Which of 16 crystals of three elements has an elastic constant C13 of 36.70 GPa, within 8.00 GPa? I calculate the elastic constant C13 candidate by candidate with MACE-MPA-0 in MACE 0.3.16. Before starting, I collect the known volume per atom of each candidate from earlier calculations in a table.

```
candidate         volume per atom (Å³)
ZrNbRu2 (P4/mmm)                16.896
HfWN2 (P-3m1)                   11.048
Zn2NiAu (P4/mmm)                14.118
Ti2MnCo (P4/mmm)                12.999
Zn2SeS (P-4m2)                  21.938
CoMoSi4 (R-3m)                  14.048
Ge2TeSe (R3m)                   25.831
ScZr3Al12 (P4mm)                17.212
Ge5Sn4Pb (R3m)                  29.858
In6AsP5 (P3m1)                  27.166
CdCuO2 (R3m)                    14.236
CsTi2P2 (I4/mmm)                25.972
GaAl3As4 (P3m1)                 23.572
ZnPb2S3 (I4/mmm)                26.309
Ru6WMo (P-6m2)                  14.482
La5LuO9 (R3)                    15.947
```

I guide the choice by a trend seen in earlier results for crystals of three elements: those with a larger volume per atom mostly have a lower elastic constant C13. I start with HfWN2. Its elastic constant C13 comes out as 206.68 GPa. The last value is too high. I continue with In6AsP5, whose volume per atom of 27.166 Å³ is larger, and get 41.03 GPa. The result is close enough to 36.70 GPa, so this crystal is my answer.